Which biaxial strain in the (001) plane gives BaPtGe (P2_13) the density we want

So for BaPtGe (P2_13), we're looking for the biaxial strain in the (001) plane where the density comes out at 8.72 g/cm³, within 0.01 g/cm³. The runs are r2SCAN, done in VASP 6.6.1. The choices are -3, -2, -1 and 0 %. Those are the only settings we can run.

Let's begin at 0 %. We get 8.59 g/cm³.

The last value was too low. We know stretching a crystal usually lowers its density. That tells us the side to search. −2 % is next, and it gives 8.72 g/cm³.

That is inside the tolerance. We end the search after two runs.